Which share of Mo replaced by Bi gives MoTe2 (sheet) the right density of states near the Fermi level

So, for MoTe2 (sheet): which share of Mo replaced by Bi brings its density of states near the Fermi level to 0.44 states/eV per atom, to within 0.01 states/eV per atom? We'll work it out with LDA, using CP2K. The geometries come from an earlier relaxation with PBEsol. We can only run it at 0, 8.33, 12.5 and 25 %, so those are the settings to pick from.

First try: 0 %, which gives 0.30 states/eV per atom. Too low on the first try, and that was at the end of the range, so there is nothing further in that direction. We go to 8.33 %, which comes out at 0.38 states/eV per atom.

From a straight line through the last two runs, the target should be around 14.6 %. We run at 12.5 %, the nearest available setting, and get 0.41 states/eV per atom. Good direction, so we keep going to 25 %, which gives 0.44 states/eV per atom. So we're within the tolerance, and that ends the search.